For Zr (hcp), the question is which isotropic strain gives a pressure of -6.1 GPa within 0.4 GPa. It is answered with PBE calculations, run in the unnamed plane-wave code. Runs are possible at -3, -2.5, -2, -1, -0.5, +0.5, +1, +1.5, +2, +2.5 and +3 %, and not at any setting in between.

The first run, at +1 %, gives -2.7 GPa.
Here the value is too high, and compressing the lattice raises the pressure. This points to +2.5 % as the next setting, which yields -6.1 GPa.
This meets the target of -6.1 GPa within the tolerance, and no further runs are needed.